Tuning of the band gap of CaCdF4 (P4/mmm) by biaxial strain in the (100) plane

For CaCdF4 (P4/mmm), the biaxial strain in the (100) plane giving a band gap of 4.12 eV within 0.01 eV is located with PBE calculations in VASP. Only -1.6, -0.8, 0, +0.8 and +1.6 % are supported as settings for new runs.

The first run, at 0 %, gives 4.04 eV.

Too low. A second run at -0.8 % is needed to establish the direction and gives 4.08 eV.

A straight line through the last two runs reaches the target at about -1.60 %. The nearest available setting is -1.6 %, which gives 4.11 eV.

The target of 4.12 eV is thus met within the tolerance, and the search is concluded after three runs.